To establish the strain along [110] under uniaxial stress that gives Ge (diamond) a volume per atom of 23.37 Å³ (tolerance 0.02 Å³), a series of MACE-MPA-0 calculations was performed with MACE. Runs are available at -1, 0, +1 and +2 % and at no other settings.

The first run was performed at +1 % and gave 23.50 Å³. The next setting, -1 %, was selected on physical grounds: the value so far was too high, and stretching a crystal usually gives it more volume. This run gave 23.26 Å³.

A linear estimate based on the last two runs places the target near -0.1 %. We therefore calculated at 0 %, the closest available setting, and obtained 23.38 Å³. The result is within the tolerance, and no further runs were needed. In total the search took three runs.

For reference, the runs described above are summarised below in chronological order.

```
strain (%)  volume per atom (Å³)
1                          23.50
-1                         23.26
0                          23.38
```